Finding the biaxial strain in the (001) plane that gives TaNbAl2N4O2 (P1) a chosen density

At which biaxial strain in the (001) plane does the density of TaNbAl2N4O2 (P1) reach 4.136 g/cm³, within 0.008 g/cm³? Calculations with SevenNet-l3i5+D3(BJ) in SevenNet answer this. Calculations are available only at the following settings: -2, -1, 0, +1 and +2 %.

At 0 %, the first calculation gives 4.207 g/cm³.

The value so far is too high. Since stretching a crystal usually lowers its density, the next setting should lie on the side this indicates, so we try +1 %. It gives 4.171 g/cm³.

From a straight line through the two most recent results, the target lies at about +2.0 %. So the next run is at +2 %, the nearest available setting. It gives 4.139 g/cm³.

The result lies within the tolerance, so no further runs are needed.